A target band gap among crystals of three elements

Which of 16 crystals of three elements has a band gap of 7.01 eV, within 0.20 eV? Calculations with PBE0 in the unnamed code, one candidate at a time, can find out.

Already on hand for all candidates is the mean atomic mass, given below.

```
candidate,mean atomic mass (u)
TiNiGe (half-Heusler),59.73
AlCuSe2 (I-42d),62.12
InCuSe2 (I-42d),84.08
CaTiO3 (R-3),27.19
W2SO5 (P4mm),59.97
ZrNiGe (half-Heusler),74.18
CuBSe2 (I-42d),58.07
Ca2SiO4 (I4/mmm),24.61
Ga3AlN4 (R3m),36.52
GaCuSe2 (I-42d),72.80
HfTiO4 (I4_1md),48.39
Ga2In5As7 (R3m),88.43
InSbF6 (R-3),43.82
Ti3SnO8 (C222),32.53
Ga2In5P7 (R3m),66.45
Hf3TiO8 (Immm),59.28
```

Guided by earlier results for crystals of three elements, the search relies on the finding that those with a higher mean atomic mass mostly show a smaller band gap.

1. To begin, Ga2In5P7 is calculated. Its band gap is 2.08 eV.
2. Since the value is below the target, Ca2SiO4 follows, its mean atomic mass of 24.61 u being lower. It returns 6.90 eV.

That matches the target of 7.01 eV, so this crystal is the one sought.